In this protocol the biaxial strain in the (11-20) plane is varied until the minimum direct gap of Mg2SeS (R-3m), calculated with HSE06@PBE in GPAW, matches 3.59 eV within 0.02 eV. The geometries entering the calculations had been obtained earlier by relaxation with PBEsol. Only the settings -2.4, -1.2, 0, +1.2 and +2.4 % are admissible in the runs, which means that the search proceeds over these values alone.

A first calculation at -1.2 % gives a value of 3.81 eV. This value is too high, and since a single run does not show which way to go, a second run is made at -2.4 %. It gives 3.83 eV. The direction of the last step proved wrong, so a run on the other side, at +1.2 %, follows. It gives 3.60 eV. The target of 3.59 eV is thus met within the tolerance, which concludes the search.